**Dependence of the volume per atom of Rb2HfCl6 (Fm-3m) on share of Cl replaced by I**

Sought: the share of Cl replaced by I that gives Rb2HfCl6 (Fm-3m) a volume per atom of 37.9 Å³ ± 0.7 Å³. Method: SevenNet-0. Program: SevenNet. Calculations are available only at 0, 33.3, 50, 83.3 and 100 %.

Starting at 0 %, the value obtained is 31.3 Å³.

Run 1 was placed at a boundary setting and returned a value below the target. All remaining candidates lie on one side of it. The next run, at 33.3 %, returned 37.4 Å³. The deviation from the target 37.9 Å³ is within the tolerance, so the search stops here.